At which biaxial strain in the (100) plane does the mean nearest-neighbour distance of TiTa (P4/nmm) come to 2.817 Å, within 0.001 Å? We answer this with PBEsol calculations in GPAW. Calculations are available only at -3, -1.5, 0, +1.5 and +3 %.

The first run, at 0 %, gives 2.799 Å. The value so far is too low. Since stretching a crystal usually moves its atoms apart, the next run used +3 %, which gave 2.817 Å. This value falls within the tolerance, and no further runs are needed.